To see at which biaxial strain in the (001) plane Ti3MoCN3 (Amm2) attains a density of 6.56 g/cm³, within 0.01 g/cm³, we run a sequence of calculations with PBEsol in the unnamed plane-wave code. The calculations are limited to a fixed set of settings, namely -3, -2, -1 and 0 %, and no values in between are available.

A first run at 0 % yields 6.37 g/cm³. The value so far is too low. Since stretching a crystal usually lowers its density, the next setting should lie on the side this indicates, and so we take -2 %, which gives 6.56 g/cm³. The value at -2 %, 6.56 g/cm³, meets the target of 6.56 g/cm³, so we stop after two runs.